Which of 15 crystals that contain yttrium has a Debye temperature of 763.2 K, within 20.0 K? To answer this, candidates are calculated one after another with PET-OMAD-S in UPET 0.3.1.

The table below lists the volume per atom of every candidate, taken from earlier calculations.

```
candidate    structure  volume per atom (Å³)
LuYTl6          P4/mmm                  25.4
Y2C3N6            C2/m                  12.5
LaY2Se3           Immm                  24.4
YScN2             Pmmn                  12.7
Y2CdS4           I-42d                  23.5
YSc2Ga2N5          R3m                  11.0
Y4CuIr3          Im-3m                  19.5
YIn3        Cu3Au type                  23.8
YScB4             Pmmm                  10.9
YZrB4             Pmmm                  10.9
YSc3Sb4           R-3m                  25.5
YNbB4             Pmmm                  10.3
YSc2AlN4          P2/m                  11.4
NaYS2             R-3m                  22.1
Y3Mg3Ag2Hg        Amm2                  22.8
```

The choice was guided by earlier results for crystals that contain yttrium, among which those with a larger volume per atom mostly have a lower Debye temperature. The first calculation, for YSc3Sb4, gives 282.6 K. The result is below the target, so we choose a crystal with a smaller volume per atom, namely Y2C3N6 (12.5 Å³). It gives 507.8 K. This is too low, so a crystal with a smaller volume per atom is next: YNbB4, whose volume per atom is 10.3 Å³. It gives 828.0 K. Because this is too high, we move to a larger volume per atom and calculate YSc2AlN4, whose volume per atom is 11.4 Å³. This gives 757.6 K. The result matches the target of 763.2 K within the tolerance, so this crystal is the one sought.